### Data for Pt2SnS6 (P-31m): mean nearest-neighbour distance against biaxial strain in the (0001) plane

Calculations with rev-vdW-DF2 in CP2K 2026.2 were used to determine the biaxial strain in the (0001) plane at which the mean nearest-neighbour distance of Pt2SnS6 (P-31m) reaches 2.4507 Å, within 0.0020 Å. No settings other than -2, -1, 0, +1 and +2 % were considered in the calculations.

The first run, at 0 %, gives 2.4331 Å.

The next run used +2 %, which gave 2.4499 Å. This setting was chosen on the side indicated by physics, since stretching a crystal usually moves its atoms apart and the preceding value was too low. The target 2.4507 Å is thereby reached within the tolerance, and no further runs were made.